The target is a minimum direct gap of 3.23 eV ± 0.02 eV for BN (P6_3/mmc). The pressure is varied and each setting is evaluated with rev-vdW-DF2 in VASP. Calculations are available only at the following settings: 0, 1.5, 3 and 4.5 GPa.

The first setting, 0 GPa, yields 3.52 eV. With the first result, obtained at the end of the range, exceeding the target, the remaining candidates all lie on one side. 1.5 GPa follows and yields 3.35 eV. A straight line through the last two runs reaches the target at about 2.6 GPa. The nearest available setting, 3 GPa, gives 3.24 eV. This lies within the tolerance, and the search ends.

The following table gives each run described above, in the order in which it was made.

```
pressure (GPa)  minimum direct gap (eV)
0                                  3.52
1.5                                3.35
3                                  3.24
```